### Lattice parameter c of PbZrO3 (Amm2) as a function of pressure

We asked at which pressure the lattice parameter c of PbZrO3 (Amm2) reaches 5.88 Å, to within 0.01 Å, and answered this with PBEsol calculations in Quantum ESPRESSO. The setting can take only the values 0, 1.5, 3 and 6 GPa, and no other values were available for the calculations.

The first run, at 3 GPa, gives 5.94 Å.

At this point the value is too high. It is known that pressure usually shortens the lattice parameters. Following this, we chose 6 GPa, which gives 5.88 Å.

With this, the target of 5.88 Å is met within the tolerance, and the search is finished after two runs.